Search for the biaxial strain in the (001) plane that brings the minimum direct gap of LaSF (P4/nmm) to 1.210 eV, within 0.010 eV. The values are calculated with PBEsol in FLEUR MaX-R8.1. Runs can be made only at -1.5, 0, +1.5 and +3 %. Settings in between cannot be run.

The first run is at 0 %. It gives 1.280 eV.

The result exceeds the target. To find the direction, a second run is made at +1.5 %. Result: 1.365 eV.

The last two runs define a straight line. It hits the target near -1.2 %. The run at -1.5 %, the nearest setting, gives 1.203 eV.

The target was 1.210 eV. This result is within the tolerance, so the search ends.